For BaPb (Cmcm), the biaxial strain in the (001) plane is sought at which the mean nearest-neighbour distance equals 3.444 Å, within 0.001 Å. Calculations with MACE-MPA-0, carried out in MACE 0.3.16, provide the answer. The available settings are restricted to -1.6, -0.8, 0, +0.8 and +1.6 %, and no intermediate values can be computed.

The initial run is made at 0 %. It gives 3.440 Å. At this stage the result is too low. It is known that stretching a crystal usually moves its atoms apart, and the search therefore moves to +1.6 %, where the value is 3.450 Å. Drawing a straight line through the two most recent results, one expects the target at roughly +0.64 %. At +0.8 %, the nearest setting to this, the value is 3.445 Å. This result agrees with the target of 3.444 Å within the tolerance, and the search ends after three runs.